For ZrHf5CN5 (Cm), the strain along [001] under uniaxial stress is sought at which the mean nearest-neighbour distance equals 2.237 Å within a tolerance of 0.001 Å. The mean nearest-neighbour distance is calculated with r2SCAN using the unnamed plane-wave code. Calculations are available only at -2.4, -1.6, -0.8 and 0 %.

The first run, at 0 %, gives 2.252 Å. Stretching a crystal usually moves its atoms apart, as is known. As the value so far is too high, the search continues with -0.8 %, which produces 2.248 Å. The last two results, joined by a straight line, point to about -3.00 %. The nearest available setting is used, at -2.4 %, and gives 2.237 Å. With this result inside the tolerance, the search is complete after three runs.